For ZrTiN2 (P4/mmm), which strain along [001] under uniaxial stress gives a Fermi velocity of 7.25 ×10⁵ m/s, within 0.01 ×10⁵ m/s? I find out by running r2SCAN calculations in Quantum ESPRESSO. All calculations start from structures relaxed with another method, PBE. Runs are available at -0.5, 0, +0.5 and +1 % and at no other setting.

I start at 0 % and get 7.38 ×10⁵ m/s.

This is too high, and one run does not tell me which way to go. So I make a second run at +1 %, which gives 7.25 ×10⁵ m/s.

The result lies within the tolerance, so I am done after two runs.